Which of 12 crystals of three elements has a minimum direct gap of 4.796 eV, within 0.200 eV? To find out, the minimum direct gap is calculated with HSEsol in VASP 6.6.1, one candidate at a time. The structures themselves come from an earlier relaxation with LDA. For each candidate, the table below gives its mean atomic mass, which is known beforehand.

| candidate | structure | mean atomic mass (u) |
|---|---|---|
| CsCd4As3 | P4/mmm | 101 |
| LiNbO3 | R3c | 30 |
| Pb2TeSe | P4/mmm | 155 |
| HfTiO4 | I-4m2 | 48 |
| BaTiO3 | R3m | 47 |
| CsLiO | P6_3/mmc | 52 |
| LiICl2 | R-3m | 51 |
| Ga3Sb2As | I-4m2 | 88 |
| CsSrF3 | cubic perovskite | 56 |
| ZnHgSe2 | R3m | 106 |
| Si4Ge3Sn | Pmm2 | 56 |
| CuScO2 | P6_3/mmc | 35 |

Earlier results for crystals of three elements show that those with a higher mean atomic mass mostly have a smaller minimum direct gap. This guides the choice of the next candidate.

For BaTiO3, the first candidate, the result is 3.725 eV.

Since the result is too low, the search turns to LiNbO3, whose mean atomic mass is lower at 30 u. Its result is 4.873 eV.

That matches the target of 4.796 eV within the tolerance, so the search ends with this crystal.